The aim here is to find the biaxial strain in the (001) plane at which TaC (rock salt) has a volume per atom of 11.22 Å³, give or take 0.03 Å³. Each run uses PBEsol in the unnamed plane-wave code. Runs can be done only at -1.6, -0.8, 0, +0.8 and +1.6 %, and at no other settings.

At 0 %, the first result is 10.94 Å³. +0.8 % comes next, because the value is too low and stretching a crystal usually gives it more volume. This run gives 11.08 Å³. The last two runs, joined by a straight line, suggest about +1.60 %. At +1.6 %, the nearest setting on offer, the result is 11.23 Å³. That falls within tolerance, which finishes the search in three runs.